The aim here is to find the thickness of a film with (110) faces that gives AlN (rock salt) a band gap of 1.24 eV, within 0.06 eV. All runs use BLYP, in Quantum ESPRESSO. The structures used here come from an earlier relaxation with r2SCAN. Values can be obtained at 4.3, 10, 15.7 and 21.5 Å, but not in between.

A first run is made at 4.3 Å. The result is 0.00 eV. Too low a result at the end of the range leaves only one direction open. The first run gave such a result. The next run therefore uses 15.7 Å. It yields 1.39 eV. The results at 4.3 Å and 15.7 Å enclose the target. The next run is at 10 Å, which lies between them. It gives 1.25 eV. This is within the tolerance. The search ends here.